## Identifying which of the crystals with the rock-salt structure meets a set maximum zone-centre phonon frequency without LO shift

Among 10 crystals with the rock-salt structure, a crystal with a maximum zone-centre phonon frequency without LO shift of 383 cm⁻¹, within 20 cm⁻¹, was sought. Candidates were calculated one after another using MS2 in GPAW 26.7.0. For each candidate, mean nearest-neighbour distance was available from earlier calculations and is shown here.

| candidate | mean nearest-neighbour distance (Å) |
|---|---|
| AgBr | 2.8817 |
| TlCl | 3.1957 |
| KH | 2.8143 |
| PbS | 2.9687 |
| TaP | 2.5164 |
| RbCl | 3.3022 |
| RbBr | 3.4669 |
| TaC | 2.2237 |
| RbH | 3.0053 |
| NaCl | 2.7927 |

Candidates were picked using a trend seen in earlier results for crystals with the rock-salt structure, where those with a larger mean nearest-neighbour distance mostly showed a lower maximum zone-centre phonon frequency without LO shift. The first candidate was KH, with a maximum zone-centre phonon frequency without LO shift of 486 cm⁻¹. Since the last result exceeded the target, PbS was tried next, as its mean nearest-neighbour distance of 2.9687 Å was larger. It gave 61 cm⁻¹. The last two results, joined by a straight line, suggested a mean nearest-neighbour distance of about 2.8517 Å. The next run was therefore for AgBr, at 2.8817 Å, and gave 83 cm⁻¹. Outcome of the search: no match. Following the results and the rule used to choose candidates, the mean nearest-neighbour distance of the wanted crystal was expected to lie between 2.8143 Å and 2.8817 Å. No untried candidate was in that window. The closest value, 486 cm⁻¹, came from KH.